### The longitudinal speed of sound of crystals that contain gadolinium: picking a crystal that meets a target

Our goal is a crystal with a longitudinal speed of sound of 6.757 km/s, allowing 0.070 km/s either way. There are 12 crystals that contain gadolinium to choose from, and each calculation, done with PBEsol in VASP 6.6.1, covers one of them.

Each candidate's mean atomic mass is known in advance and listed here.

| candidate | structure | mean atomic mass (u) |
|---|---|---|
| GdAs | rock salt | 116.09 |
| GdPt3 | Cu3Au type | 185.62 |
| GdAuSn | half-Heusler | 157.64 |
| LiGd | CsCl type | 82.09 |
| GdAg | CsCl type | 132.56 |
| GdS | rock salt | 94.66 |
| Gd2O3 | P-4m2 | 72.50 |
| Gd2O3 | P-3m1 | 72.50 |
| GdBi | rock salt | 183.12 |
| GdY2N3 | P-3m1 | 62.85 |
| GdZn | CsCl type | 111.31 |
| GdCu | CsCl type | 110.40 |

This trend holds for crystals that contain gadolinium in earlier results: a higher mean atomic mass mostly comes with a lower longitudinal speed of sound. It helps us decide which candidate to try.

Our first calculation is for GdAg, and it gives a longitudinal speed of sound of 3.316 km/s. This is too low, so a crystal with a lower mean atomic mass is chosen next: GdY2N3, with a mean atomic mass of 62.85 u. It gives 6.785 km/s. The result is close enough, so the search can stop here with this crystal.